The question here is what strain along [010] under uniaxial stress brings the volume per atom of Si2GeN4 (Pm) to 11.346 Å³, within 0.005 Å³. Runs with PET-OMat-S in UPET 0.3.1 are used to find it. The data set contains runs for 0, +0.5, +1 and +1.5 %, and for no other settings.

The first setting tried is 0 %, and the result is 11.273 Å³.
The current value is too low, and stretching a crystal usually gives it more volume. The search therefore moves to +0.5 %, which gives 11.309 Å³.
A linear estimate from the last two runs gives about +1.01 %. The next run is therefore at +1 %, the nearest available setting, and the result is 11.344 Å³.
Since this falls within the tolerance, the search is complete.

The runs described above are summarised in the table below, in the order in which they were performed.

```
strain (%)  volume per atom (Å³)
0                         11.273
0.5                       11.309
1                         11.344
```